At which pressure does ScGaO3 (R32) reach a lattice parameter a of 5.18 Å, within 0.01 Å? This is determined by calculations with PBE in VASP 6.6.1. No runs are provided outside the set 0, 4, 8 and 16 GPa.

The first run, at 0 GPa, gives 5.21 Å. 8 GPa is chosen next. The value so far is too high, and pressure usually shortens the lattice parameters. The run with 8 GPa gives 5.15 Å. Fitting a straight line to the last two results puts the target near 4.0 GPa. The run at 4 GPa, the closest available setting, gives 5.18 Å. This is within the tolerance, and the search ends.